**Locating the share of Te replaced by Se that yields a desired lattice parameter a for GaTe (single layer)**

For GaTe (single layer), we vary the share of Te replaced by Se until the lattice parameter a matches 3.991 Å to within 0.020 Å, calculated with PBEsol in GPAW. Runs can be carried out only at 0, 25, 50, 75 and 100 %, with no intermediate settings.

A first calculation at 100 % returns 3.756 Å. The opening run at the edge of the range produced a value that is too low. With one side excluded, the search continues at 50 %, which yields 3.914 Å.

The last two results, joined by a straight line, meet the target at roughly 26 %. At 25 %, the nearest setting, the calculation yields 3.987 Å. The search ends at 25 %, where the result of 3.987 Å matches 3.991 Å within tolerance, after three runs.